I searched for the share of Ge replaced by Si at which the volume per atom of Ge2N2O (Imm2) comes to 13.24 Å³, with a tolerance of 0.10 Å³, running PBE in VASP 6.6.1. Runs are only possible at 0, 25, 50, 75 and 100 %, so I'll stick to those.

I started at 0 % and got 14.25 Å³. With the first run placed at one end of the range of settings and its result too high, all remaining candidates lie on a single side. Among them, 50 % comes next, and it gives 13.21 Å³. Since this is within the tolerance, I ended the search here.